Locating the pressure at which Sc3InO6 (Pm) reaches the wanted lattice parameter a

This search fixes the pressure for which Sc3InO6 (Pm) reaches a lattice parameter a of 5.916 Å, give or take 0.004 Å. Calculations: PET-OMAD-S+D3(BJ), UPET. The setup allows runs at 0, 2, 4 and 8 GPa and at no other settings.

The run at 2 GPa gives 5.896 Å.

The value so far is too low. Since pressure usually shortens the lattice parameters, the next run moves to 0 GPa, which gives 5.917 Å.

The value is close enough to 5.916 Å, so the search closes after two runs.